At what share of Zr replaced by Hf does the band gap of ZrPtGe (half-Heusler) reach 1.229 eV, within 0.004 eV? We answer this with PBE calculations in SIESTA. We did not relax the structures with the same method. That step was done with PBEsol. Keep the available settings in mind. They are 0, 25, 50, 75 and 100 %, and nothing in between.

Our first setting is 100 %. It gives 1.166 eV. The first run sat at one end of the settings, and the value was too low. There is nowhere to go but the other way. So the next run uses 75 %, which gives 1.186 eV. From the last two runs, a linear estimate puts the target at about 21 %. We take 25 %, the closest available. It gives 1.227 eV. The search ends here, after three runs, since this result meets the target within the tolerance.